Question: which of the 12 crystals of space group P-6m2 reaches a maximum zone-centre phonon frequency without LO shift of 560.02 cm⁻¹, within 20.00 cm⁻¹? It is answered by calculating one candidate at a time with MACE-MPA-0 in MACE. Known in advance is the mean atomic mass of every candidate:

| candidate | mean atomic mass (u) |
|---|---|
| Pd2Ru2SiGe | 85.95 |
| CoCu6Pt | 79.41 |
| ZnCuO2 | 40.23 |
| TiTaSi2 | 71.25 |
| Lu2GaInO6 | 63.05 |
| Ga2InCuO4 | 47.73 |
| W4MoN5 | 90.13 |
| CoIrRu2 | 113.32 |
| Nb3SiC2N2 | 44.85 |
| CoBC | 27.25 |
| Cd2Bi | 144.60 |
| VCrMo2N4 | 43.86 |

Since earlier results for crystals of space group P-6m2 mostly pair a higher mean atomic mass with a lower maximum zone-centre phonon frequency without LO shift, this trend directs the search.

First comes TiTaSi2. Its maximum zone-centre phonon frequency without LO shift is 232.90 cm⁻¹.

Below the target: a lower mean atomic mass is needed, and CoBC, at 27.25 u, gives 737.54 cm⁻¹.

From the last two results, a linear estimate points to a mean atomic mass of about 42.73 u. Of the remaining crystals, VCrMo2N4, at 43.86 u, is nearest. It gives 561.65 cm⁻¹.

The search therefore ends here, after three runs, with the crystal that reaches 560.02 cm⁻¹.